### Finding a suitable Debye temperature among crystals of space group Cmmm

Among 12 crystals of space group Cmmm, we look for one with a Debye temperature of 386 K, within 20 K. The Debye temperature is calculated with LDA using VASP 6.6.1, for one candidate after another. For each candidate, the mean nearest-neighbour distance is known from earlier calculations:

```
candidate	mean nearest-neighbour distance (Å)
NbAlO4	1.924
SiGeO4	1.797
ZnAg3	2.768
TaSi	2.567
CrWSi4	2.520
RhIr3O8	1.941
SnSiO4	1.827
SiPbO4	1.844
HfGeO4	1.922
Al2Co	2.450
TiPbO4	1.980
HfSiO4	1.836
```

Earlier results for crystals of space group Cmmm show that those with a larger mean nearest-neighbour distance mostly have a lower Debye temperature, and this guides the choice of candidates. The search starts with HfGeO4, which gives 581 K. Too high. Al2Co, with a larger mean nearest-neighbour distance of 2.450 Å, comes next. It yields 519 K. This is too high, so a crystal with a larger mean nearest-neighbour distance comes next: ZnAg3, with 2.768 Å. It gives 246 K. A straight line through the last two results puts the target at a mean nearest-neighbour distance of about 2.605 Å. Of the remaining candidates, TaSi comes nearest, with 2.567 Å, and gives 382 K. That is close enough to 386 K, and the search ends with this crystal.